### Finding the biaxial strain in the (0001) plane at which AlBN2 (P3m1) reaches a target volume per atom

At which biaxial strain in the (0001) plane the volume per atom of AlBN2 (P3m1) comes to 8.29 Å³, within 0.02 Å³, is settled here by calculations with PBE in SIESTA 5.4.2. Within this work, runs are possible at -2.4, -1.6, -0.8 and 0 % and at no other settings.

The first run, at 0 %, gives 8.41 Å³.
It is known that stretching a crystal usually gives it more volume. With the present value too high, the next run therefore uses −1.6 %, which yields 8.19 Å³.
Linear estimation from the last two runs gives about −0.87 %. Of the available settings, −0.8 % lies nearest, and it yields 8.30 Å³.
With this value inside the tolerance, the search is complete after three runs.